The task is to pick out, from 15 crystals that contain nitrogen, one that has a formation energy of -0.487 eV/atom within 0.070 eV/atom. We calculate the formation energy for a single candidate at a time with HSE06, run in VASP. Earlier calculations have already provided the mean nearest-neighbour distance for every candidate, as shown in the table below.

| candidate | structure | mean nearest-neighbour distance (Å) |
|---|---|---|
| Sc6AsN5 | P31m | 2.1321 |
| LuYN2 | P-3m1 | 2.4098 |
| LiN3 | R-3m | 1.4410 |
| MgScNO | P4/mmm | 2.1801 |
| GaSiCN | P3m1 | 1.8496 |
| ZnSiN2 | R-3m | 1.9806 |
| AlIn2Si3C3N3 | P31m | 1.8753 |
| ZnCN2 | R-3m | 1.4653 |
| NaN3 | R-3m | 1.5103 |
| YAlIn2N4 | Cmmm | 2.1975 |
| KN3 | R-3m | 1.6000 |
| Al5InN6 | P3m1 | 1.9007 |
| Zn2AlPN4 | I-4 | 1.7764 |
| ZnPCN | Fdd2 | 1.5306 |
| HfZnN2 | R-3m | 2.2067 |

A helpful pattern comes from earlier results for crystals that contain nitrogen: when the mean nearest-neighbour distance is larger, the formation energy is mostly lower. We use this to decide where to look.

For HfZnN2, the first candidate, the result is -1.046 eV/atom. To bring the value up toward the target, we pick a crystal with a smaller mean nearest-neighbour distance, namely ZnSiN2 with 1.9806 Å. It yields -0.448 eV/atom. Since this result falls within the tolerance, we have found the crystal that matches -0.487 eV/atom, after two runs.